The density of Si3SnO8 (P2/m) as we varied the share of Si replaced by Ge

The question was at which share of Si replaced by Ge the density of Si3SnO8 (P2/m) would reach 5.972 g/cm³, within 0.070 g/cm³, and we answered it with SevenNet-0 calculations in SevenNet 0.13.0. Only the settings 0, 33.3, 66.7 and 100 % are admissible for the calculations.

At 33.3 %, the starting point, the calculation gave 5.450 g/cm³. The value so far was too low. One point could not tell us the direction, so a second run at 100 % was needed, and it gave 6.162 g/cm³.

We drew a straight line through the last two points, which hit the target near 82 %. We ran at 66.7 %, the closest setting we had, and got 5.821 g/cm³. In the end no setting worked. The target of 5.972 g/cm³ lay between the results for 66.7 % and 100 %, which were neighbours, but neither result fell within the tolerance. The closer one was 66.7 %, with 5.821 g/cm³. A straight line between the two results reached the target at about 81 %.